At which share of Co replaced by Cu does the volume per atom of In2CoAu (Cmmm) come to 21.10 Å³, within 0.05 Å³? We answer this with PBE runs in VASP 6.6.1. The setup allows runs at 0, 33.3, 66.7 and 100 % and at no other settings.

First run at 100 %: 21.58 Å³. At the extreme setting tried first, the value is too high, so only one direction is open. The next run takes 33.3 % and returns 20.83 Å³. A straight line through the last two runs reaches the target at about 57 %. The nearest available setting is 66.7 %, and it gives 21.11 Å³. This is within the tolerance, so the search stops here.

Below, every run from this note appears in the order of execution.

```json
[
  {"share replaced (%)": 100, "volume per atom (Å³)": 21.58},
  {"share replaced (%)": 33.3, "volume per atom (Å³)": 20.83},
  {"share replaced (%)": 66.7, "volume per atom (Å³)": 21.11}
]
```